**Al2O3 (R-3c): determination of the biaxial strain in the (0001) plane required for a specified density**

At what biaxial strain in the (0001) plane does Al2O3 (R-3c) have a density of 4.17 g/cm³, within 0.01 g/cm³? This is determined by calculation, using LDA in CP2K. For this study, calculations are possible at -2.25, -1.5, -0.75 and 0 % and at no other setting.

A first calculation at 0 % yields 4.08 g/cm³.

Because stretching a crystal usually lowers its density, a value that is too low points towards −1.5 %. That setting is run next and yields 4.17 g/cm³. That lies within tolerance, and no further runs are needed.